### Target density for TiAlGeN (P-6m2): search over biaxial strain in the (0001) plane

The biaxial strain in the (0001) plane is sought at which TiAlGeN (P-6m2) has a density of 4.08 g/cm³, to within 0.01 g/cm³. The density is calculated with rev-vdW-DF2 using VASP 6.6.1. Calculations are available only at the following settings: -3, -2, -1 and 0 %.

A first calculation at -1 % gives 4.13 g/cm³. It is known that stretching a crystal usually lowers its density. As the value was too high, the search moved to 0 %, and the result was 4.07 g/cm³. This is within the tolerance, and the search was stopped after two runs. Between the runs, the interpolated setting for exactly 4.08 g/cm³ is about -0.17 %.